Search over pressure for a target density in Sc4S3O3 (P2/m)

This section describes a search for the pressure that brings the density of Sc4S3O3 (P2/m) to 3.661 g/cm³, within a tolerance of 0.020 g/cm³. All runs used r2SCAN in VASP. Only the settings 0, 4, 8 and 12 GPa are accessible in these calculations.

We started at 12 GPa, which gives 3.762 g/cm³. Our value is too high. We know that pressure raises the density, so the next setting to try is 4 GPa, and it yields 3.534 g/cm³. Fitting a straight line to the last two points gives an estimate of about 8.5 GPa. The next run is at the nearest available setting, 8 GPa, and gives 3.653 g/cm³. That result lies within the tolerance, so the search stops after three runs.